### Pressure as a means of setting the maximum zone-centre phonon frequency without LO shift of BaF2 (fluorite)

The question addressed here is what pressure gives BaF2 (fluorite) a maximum zone-centre phonon frequency without LO shift of 275.59 cm⁻¹, allowing a deviation of 3.00 cm⁻¹. It is answered by calculations with PBEsol in GPAW 26.7.0. The available settings are limited to 0, 2.5, 5, 7.5 and 10 GPa.

The search begins at 0 GPa, where the result is 244.82 cm⁻¹.
With the first run at the outermost setting and its value too low, only settings on the opposite side are left to consider. The next run, at 2.5 GPa, gives 261.26 cm⁻¹.
A linear estimate from the last two results places the target near 4.7 GPa, so the next run is made at 5 GPa, yielding 273.99 cm⁻¹.
This value meets the target within the tolerance, and the search is therefore complete.